**Which of the crystals that contain niobium has the wanted Young's modulus**

Which of 11 crystals that contain niobium has a Young's modulus of 118.60 GPa, within 10.00 GPa? To find out, we calculate the Young's modulus with PET-OMAD-S in UPET 0.3.1 for one candidate after another. The formation energy of each candidate is known from earlier calculations and is listed below.

```
candidate   structure  formation energy (eV/atom)
Zr2Ti2NbN5       Immm                      -1.771
TiTaNbCN2          P1                      -1.019
ZrNb3CN3         Amm2                      -1.251
Ta3NbSe6           Pm                      -0.827
NbSi4C5          P3m1                      -0.094
ZrNb3Si4         Pmm2                      -0.468
TaNbAl6          Amm2                      -0.366
Nb3V3CN5           Cm                      -1.141
TiTa2NbAl8       Imm2                      -0.315
Ta3Nb3Pb2         R32                       0.160
Ta2NbAl2W3         C2                      -0.100
```

We rely on a trend seen in earlier results for crystals that contain niobium. Those with a higher formation energy mostly have a lower Young's modulus.

For the first candidate, NbSi4C5, the Young's modulus comes out as 173.53 GPa. Since the result exceeds the target, the next choice is Ta3Nb3Pb2, whose formation energy of 0.160 eV/atom is higher. It yields 110.30 GPa. The search therefore ends with this crystal.